Which biaxial strain in its plane brings LiBr (single layer) to the wanted mean nearest-neighbour distance

To find the biaxial strain in its plane at which the mean nearest-neighbour distance of LiBr (single layer) comes to 2.50 Å (within 0.01 Å), I did a series of PBEsol calculations with Quantum ESPRESSO. Runs are possible at 0, +0.8, +1.6 and +3.2 % and at no setting in between.

At +3.2 %, the first result was 2.57 Å. With the current value too high, and given that stretching a crystal usually moves its atoms apart, the sensible next step was +1.6 %. It produced 2.53 Å.

Right direction, not far enough. Going on to 0 % gave 2.50 Å. Since that falls inside the tolerance, no further runs were needed. In total it took three runs.